For Sn4Se3S5 (Cm), I searched for the pressure that sets its minimum direct gap to 0.546 eV, within 0.007 eV, using PBE+D3(BJ) in the unnamed code. The settings available to me were limited to 0, 1, 2 and 4 GPa.

My first run, at 0 GPa, gives 0.672 eV. At the edge of the available range, the first setting gives a value above the target. The search is thus restricted to one side. Setting 1 GPa is tried next and yields 0.631 eV. Drawing a straight line through the last two results, I expect the target near 3.1 GPa. I ran the closest available setting, 4 GPa, and got 0.542 eV. That is close enough to the target of 0.546 eV, so the search ends after three runs.